This search examines 10 crystals with the wurtzite structure for a minimum optical phonon frequency of 140 cm⁻¹, with a tolerance of 4 cm⁻¹. Each candidate is calculated individually with r2SCAN, using the unnamed code.

Values of the volume per atom from earlier calculations are listed below for all candidates.

| candidate | volume per atom (Å³) |
|---|---|
| InAs | 28.500 |
| InSb | 35.230 |
| GaP | 20.253 |
| CdSe | 28.866 |
| InBi | 38.569 |
| GaN | 11.371 |
| ZnTe | 28.586 |
| ZnS | 19.587 |
| AlN | 10.403 |
| CdS | 25.400 |

Since earlier results for crystals with the wurtzite structure show a lower minimum optical phonon frequency mostly where the volume per atom is larger, the candidates are chosen with this in view.

InBi is calculated first. Its minimum optical phonon frequency is 20 cm⁻¹. As the result falls short of the target, the next candidate should have a smaller volume per atom. GaP, at 20.253 Å³, is chosen and yields 82 cm⁻¹. This is too low, so a crystal with a smaller volume per atom is taken next. The choice is GaN, with a volume per atom of 11.371 Å³, and it gives 143 cm⁻¹. The search among the crystals is therefore complete, with this crystal meeting the target of 140 cm⁻¹.